The aim here is to find, among 12 crystals that contain zinc, one with a density of 5.0 g/cm³ to within 0.1 g/cm³. Each candidate gets its own r2SCAN calculation in VASP 6.6.1, one after the other. Here is the mean atomic mass of each candidate, which we already know:

<table>
<tr><th>candidate</th><th>structure</th><th>mean atomic mass (u)</th></tr>
<tr><td>MgZn3Si2Ge2O12</td><td>P1</td><td>31</td></tr>
<tr><td>Zn2BeS3</td><td>P3m1</td><td>39</td></tr>
<tr><td>Zn2SiGeAs4</td><td>Pc</td><td>66</td></tr>
<tr><td>ZnPbS2</td><td>R3m</td><td>84</td></tr>
<tr><td>Zn4CdSe3S2</td><td>I-4m2</td><td>67</td></tr>
<tr><td>Zn7HgTe8</td><td>Pm</td><td>105</td></tr>
<tr><td>NaZn2Ge2</td><td>I4/mmm</td><td>60</td></tr>
<tr><td>Zn2Si2As3P</td><td>C2</td><td>55</td></tr>
<tr><td>ZnPbP2</td><td>P-4m2</td><td>84</td></tr>
<tr><td>Mg2ZnSnO4</td><td>P4/mmm</td><td>37</td></tr>
<tr><td>Mg3ZnSi2Sn2O12</td><td>P1</td><td>31</td></tr>
<tr><td>ZnBeSe2</td><td>P-4m2</td><td>58</td></tr>
</table>

Previous calculations on crystals that contain zinc show a pattern: where the mean atomic mass is higher, the density is mostly higher as well. This steers our choice.

Our first calculation, for Zn2Si2As3P, gives 4.4 g/cm³.

Too low. Going to a higher mean atomic mass, we tried ZnPbS2 (84 u) and got 5.8 g/cm³.

Drawing a straight line through the two latest results, the target should sit at a mean atomic mass of roughly 67 u. Among those left, Zn4CdSe3S2 is nearest at 67 u. Its result is 5.0 g/cm³.

So this is the crystal we were looking for, and the search ends after three runs.